Looking through films with (001) faces that contain oxygen for the work function we are after

Here is the question. Which of these 9 films with (001) faces that contain oxygen has a work function of 7.04 eV, within 0.20 eV? We calculate the work function one candidate at a time, with PBEsol in the unnamed code. First, the known values. Earlier calculations give each candidate's mean nearest-neighbour distance, as listed here.

| candidate | crystal structure | film | mean nearest-neighbour distance (Å) |
|---|---|---|---|
| CuWO4(001) | P2/c | 7.5 Å | 1.82 |
| Mg4VO5(001) | I4/m | 8.5 Å | 2.10 |
| Nb2Cu3O8(001) | P-1 | 11.5 Å | 1.88 |
| WO2(001) | rutile | 9.3 Å | 1.95 |
| AlWO4(001) | P2_1/c | 10.0 Å | 1.86 |
| CoNi2O3(001) | Immm | 4.5 Å | 1.93 |
| Zn2Sn2SeO5(001) | – | 12 Å, Se at the surface | 2.03 |
| Bi2SO2(001) | Pnnm | 5.7 Å | 2.28 |
| EuO(001) | rock salt | 9.9 Å | 2.40 |

We can lean on earlier results for films with (001) faces that contain oxygen. In those, the work function is mostly smaller where the mean nearest-neighbour distance is larger. So we pick candidates with that in mind.

We start with EuO(001). The result is 2.20 eV. Below target. We go to Nb2Cu3O8(001), with its smaller mean nearest-neighbour distance of 1.88 Å, and get 6.95 eV. This is close enough to 7.04 eV. So this crystal is the one we wanted.